Finding the pressure at which InNi2Sb (P2_1) reaches a target lattice parameter a

We search for the pressure at which the lattice parameter a of InNi2Sb (P2_1) equals 4.8078 Å within 0.0040 Å, using MACE-MPA-0 in MACE. Runs can only be done at 0, 4, 8 and 16 GPa. Nothing in between is available.

The search begins at 8 GPa, with a result of 4.8570 Å. So far the result is too high. It is known that pressure usually shortens the lattice parameters. This points to 16 GPa as the next setting, and it gives 4.8075 Å. That is close enough to the target of 4.8078 Å, so the search stops here after two runs. An exact value of 4.8078 Å would lie at about 15.95 GPa, by interpolation between runs.